We calculate the elastic constant C12 of 8 crystals of space group I4/mmm that contain gold one by one with PET-MAD-S 1.6 in UPET 0.3.1 until one lands within 5.00 GPa of 156.45 GPa. Earlier calculations give the formation energy of each candidate, as listed below.

```json
[
  {"candidate": "V4Au5", "formation energy (eV/atom)": 0.04},
  {"candidate": "Li3AuI4", "formation energy (eV/atom)": -1.10},
  {"candidate": "HfAuGe", "formation energy (eV/atom)": -0.46},
  {"candidate": "InAu3Sb2", "formation energy (eV/atom)": -0.04},
  {"candidate": "Li3AuBr4", "formation energy (eV/atom)": -1.35},
  {"candidate": "Cu2AgAu", "formation energy (eV/atom)": 0.02},
  {"candidate": "Cs2AuF4", "formation energy (eV/atom)": -2.15},
  {"candidate": "Nb8Au", "formation energy (eV/atom)": -0.06}
]
```

The choice draws on earlier results for crystals of space group I4/mmm that contain gold: where the formation energy is higher, the elastic constant C12 is mostly higher as well. We start with InAu3Sb2, which gives 85.58 GPa. The result falls short of the target. We move to a higher formation energy and take V4Au5 (0.04 eV/atom), which yields 153.75 GPa. That result matches the target within the tolerance, and this crystal is the one the search looks for.